### Searching crystals that contain arsenic for a chosen band gap

Out of 16 crystals that contain arsenic, one with a band gap of 1.791 eV is sought, within 0.080 eV. Each candidate is calculated in turn with HSE06 in the unnamed plane-wave code. The structures come from an earlier relaxation with r2SCAN. The mean atomic mass is already known for every candidate:

| candidate | structure | mean atomic mass (u) |
|---|---|---|
| ScAs | rock salt | 59.9 |
| Zn2Si2SbAs3 | C2 | 66.7 |
| Li3As | Fm-3m | 23.9 |
| AlIn2As3 | Imm2 | 80.2 |
| ZnSnAs2 | I-42d | 83.5 |
| Zn2Si2Sb3As | C2 | 78.4 |
| Ga2In2Sb3As | R3m | 101.2 |
| Li9Sb2As | Immm | 31.7 |
| Ga4AsP3 | R3m | 55.8 |
| Al4AsP3 | R3m | 34.5 |
| Ga2SbAs | Cm | 84.0 |
| In4AsP3 | R3m | 78.4 |
| Ga4SbAs3 | Cm | 78.2 |
| Ga2In2AsP3 | R3m | 67.1 |
| PtAs | NiAs type | 135.0 |
| GaAs | wurtzite | 72.3 |

Previous results for crystals that contain arsenic suggest a link: a higher mean atomic mass mostly comes with a smaller band gap. The choice of candidates follows this.

First comes PtAs, with a band gap of 0.000 eV. The value lies below the target, so the next candidate needs a lower mean atomic mass. ScAs, with 59.9 u, gives 0.000 eV. That is too low, so the next candidate has a lower mean atomic mass: Li3As, with 23.9 u. It gives 1.761 eV. That matches the target of 1.791 eV, so this is the crystal sought. The search stops here.